Searching crystals of 5 elements for a wanted volume per atom

Here we have 11 crystals of 5 elements, and we want the one whose volume per atom is 31.64 Å³, give or take 0.80 Å³. The volume per atom of each candidate gets calculated with PBE in VASP, one after the other.

What we have to start with is the mean atomic mass of each one:

| candidate | mean atomic mass (u) |
|---|---|
| Zn2Cd2TeSe2S (Pmm2) | 84 |
| YSc3ZrHfO10 (Cm) | 41 |
| KNaTaNbO6 (Pmm2) | 43 |
| BaSrZrTiO6 (Pmm2) | 46 |
| MgCd5Te3Se2S (Cm) | 97 |
| BaTiSnPbO6 (Ama2) | 61 |
| KSrTiBiO6 (F-43m) | 48 |
| HfTiWMoO8 (Pmmm) | 53 |
| TaNbTl6Se4S4 (Cmm2) | 122 |
| Sc2Al2GaInN6 (Amm2) | 34 |
| ScZn2Al2InO8 (Pm) | 34 |

So for crystals of 5 elements, earlier results say the mean atomic mass and the volume per atom mostly rise together. A higher mean atomic mass tends to mean a larger volume per atom, and we pick on that basis.

The first candidate is HfTiWMoO8, and it gives 11.71 Å³.

Below the target. Next is TaNbTl6Se4S4, whose mean atomic mass is higher at 122 u, giving 31.37 Å³.

Here we have it: this crystal is the one we wanted.